Here we have 12 films with (110) faces, and we look for one with an ionisation energy of 5.58 eV, within 0.20 eV. The ionisation energy is calculated for one candidate at a time with HSE06 in VASP. Before these calculations, the crystal structures had been relaxed with a different method, PBEsol. The table below lists the band gap for each candidate, taken from earlier calculations.

```
candidate       crystal structure                    film  band gap (eV)
Na3Bi(110)                  Fm-3m                   5.4 Å          0.375
NaLiCl2(110)               P4/mmm                  13.4 Å          6.579
LiAlH4(110)                 P-43m                  11.3 Å          4.965
Al2AsP(110)                     –   8 Å, P at the surface          1.923
CdS(110)              zinc blende                   8.2 Å          2.749
AlAs(110)             zinc blende                   8.0 Å          1.812
Zn2SeS(110)                     –   8 Å, S at the surface          3.074
HgS(110)              zinc blende                  14.6 Å          1.136
Zn2SO(110)                 P4/mmm                   9.5 Å          1.918
SrCaPBr(110)                    –  9 Å, Ca at the surface          1.318
La2YCu3O6(110)               C2/m                   7.2 Å          3.654
SiGeO4(110)                I4_1md                   6.5 Å          4.832
```

For films with (110) faces, a larger band gap mostly goes with a higher ionisation energy, as earlier results show. That helps us decide which candidate to try.

The first candidate is CdS(110), which gives 6.61 eV.

Too high. So we look for a smaller band gap and choose AlAs(110), at 1.812 eV. Its result is 5.86 eV.

If we draw a straight line through the last two results, the target falls at a band gap of about 1.462 eV. The closest remaining candidate is SrCaPBr(110) (1.318 eV), which gives 3.66 eV.

This search ends without finding the crystal we wanted. According to the results so far and the rule we used to choose candidates, its band gap should lie between 1.318 eV and 1.812 eV. None of the untried candidates has a band gap in that range. Over all three runs, the closest result was the one for AlAs(110), at 5.86 eV.